The biaxial strain in the (010) plane at which the density of Hf3Ti2MoN6 (Pm) reaches 10.627 g/cm³ within 0.020 g/cm³ is sought. It is determined by r2SCAN calculations with VASP. Only -2.4, -1.6, -0.8 and 0 % are supported as settings for new runs.

The first run, at 0 %, gives 10.515 g/cm³. It is known that stretching a crystal usually lowers its density. With the current value too low, −0.8 % was therefore chosen next, and 10.627 g/cm³ was obtained. The target of 10.627 g/cm³ is thus met within the tolerance, and the search is concluded after two runs.